Calculations with rev-vdW-DF2 in VASP 6.6.1 were used to find the strain along [1-100] under uniaxial stress that brings the band gap of BN (P6_3/mmc) to 3.496 eV within 0.005 eV. The computed settings are restricted to -1.6, -0.8, 0, +0.8 and +1.6 %.

The first run, at 0 %, gives 3.484 eV. The result lies below the target. A second run at -1.6 %, needed to establish the direction, gives 3.531 eV.

The runs at -1.6 % and 0 % lie on either side of the target. The intermediate setting -0.8 % gives 3.510 eV. The target of 3.496 eV lies between the results for the neighbouring settings -0.8 % and 0 %, but neither is within the tolerance. The closest is 0 %, with 3.484 eV. Linear interpolation between the two results reaches the target at about -0.37 %.